# Finding the strain along [001] under uniaxial stress that gives Si3Sn (Fmm2) a chosen mean nearest-neighbour distance

Using PBEsol in VASP 6.6.1, we search for the strain along [001] under uniaxial stress that gives Si3Sn (Fmm2) a mean nearest-neighbour distance of 2.418 Å, within 0.001 Å. The choice is limited to 0, +1, +2 and +3 %, because runs were possible only at these settings.

We start at 0 %, which gives 2.415 Å.

Up to this point the value was too low. It is known that stretching a crystal usually moves its atoms apart, so the search moved to +1 % and obtained 2.418 Å. This is within the tolerance, so the search ended after two runs.